## Search over pressure for a specified volume per atom of Si3GeC6 (R3m)

The question is at which pressure the volume per atom of Si3GeC6 (R3m) reaches 10.0 Å³, within 0.1 Å³. Calculations with GFN1-xTB in tblite are used to answer it. It should be recorded that runs were possible at 0, 2, 4 and 8 GPa and at no other settings.

The series began at 0 GPa, with a result of 10.7 Å³. It is known that pressure lowers the volume per atom. As the present value is too high, the search moved to 4 GPa, which gave 10.3 Å³. According to a linear estimate based on the last two runs, the target lies at about 7.0 GPa. The nearest possible setting is 8 GPa, and it gave 10.0 Å³. The result agrees with the target of 10.0 Å³ within the tolerance, so no further runs are needed. The search took three runs.

The following table lists the runs in the order of their execution.

| pressure (GPa) | volume per atom (Å³) |
|---|---|
| 0 | 10.7 |
| 4 | 10.3 |
| 8 | 10.0 |